Task: tune the biaxial strain in the (001) plane until CsKH2F4 (I422) has a mean nearest-neighbour distance of 1.5965 Å, within 0.0006 Å. All runs are PBEsol in Quantum ESPRESSO 7.5. The available settings are limited to -1.5, -0.75, 0, +0.75 and +1.5 %, and the answer must be sought among these.

Run 1 at 0 % gives 1.5948 Å. The value so far is too low. Since stretching a crystal usually moves its atoms apart, the next run uses +0.75 %, which gives 1.5979 Å. Neither 0 % nor +0.75 % gets within the tolerance of the target, although 1.5965 Å lies between their results and the two settings are neighbours. The nearer one is +0.75 %, with 1.5979 Å. A straight line through both results crosses 1.5965 Å at about +0.41 %.